The task is to find the strain along [1-100] under uniaxial stress that brings the mean nearest-neighbour distance of GeSnSe2 (R-3m) to 2.8941 Å, within 0.0020 Å. Each run is a PBE calculation in VASP 6.6.1. Only the settings -0.75, 0, +0.75 and +1.5 % are open to us.

We begin at 0 %. The result is 2.8988 Å.

So far the value is too high. We know that stretching a crystal usually moves its atoms apart. The search therefore moves to −0.75 %. The result is 2.8908 Å. −0.75 % and 0 % are neighbouring settings. The target of 2.8941 Å lies between their results. Neither result is within the tolerance. The closest run is −0.75 %, at 2.8908 Å. A straight line between the two results reaches the target at about −0.44 %.